## Step by step: choosing the thickness of a film with (100) faces for a wanted mean nearest-neighbour distance in LiGaS2 (Pmn2_1)

Using MACE-MPA-0+D3(BJ) in MACE, we will search for the thickness of a film with (100) faces at which the mean nearest-neighbour distance of LiGaS2 (Pmn2_1) comes to 2.2400 Å, allowing a deviation of 0.0009 Å. Keep in mind that runs can only be done at the following settings: 5.7, 9.5, 13.3 and 17.1 Å.

Our first try is at 17.1 Å, and it gives 2.2424 Å. Because we started at an extreme setting and the result was too high, there is only one direction left to go. Next comes 9.5 Å, which gives 2.2348 Å.

The target lies between the results at 9.5 Å and 17.1 Å, so the next run is at 13.3 Å, between the two. It gives 2.2399 Å. That is within the tolerance of the target, so the search is finished.

Below, each run from the steps above appears once, in the same order as in the text.

| thickness (Å) | mean nearest-neighbour distance (Å) |
|---|---|
| 17.1 | 2.2424 |
| 9.5 | 2.2348 |
| 13.3 | 2.2399 |